Among 9 crystals of space group P3m1, one is sought whose mean nearest-neighbour distance is 2.604 Å within 0.030 Å. Calculations with AM05 in VASP 6.6.1 are run on one candidate after another. The mean atomic mass of every candidate is already known and listed below.

```
candidate   mean atomic mass (u)
HgSn2Te2Se                128.70
SiC                        20.05
Si5Ge6Pb                   65.28
YAlBN3                     28.12
GeC                        42.32
SnGeSiC                    57.86
AuPtSnBi                  179.94
AlCuAg                     66.13
SnC                        65.36
```

In earlier results for crystals of space group P3m1, the mean nearest-neighbour distance was mostly larger where the mean atomic mass was higher. This helps decide which candidate to try.

For Si5Ge6Pb, the first candidate, the calculation gives 2.429 Å. That is too low, so next is a crystal with a higher mean atomic mass. This is AlCuAg, at 66.13 u, and it gives 2.604 Å. That fits the target of 2.604 Å. The crystal is found after two runs.